We want to find the share of P replaced by As that brings the lattice parameter c of CdGeP2 (R3m) to 7.02 Å, give or take 0.01 Å, using PBEsol in GPAW. Runs can be done at 0, 37.5, 50, 87.5 and 100 %, but not at any setting in between or beyond.

We start at 87.5 % and get 7.15 Å.

The value is above the target, but one run alone cannot tell us which way to move. A second run at 37.5 % gives 7.02 Å.

That falls close enough to 7.02 Å, and the search is done.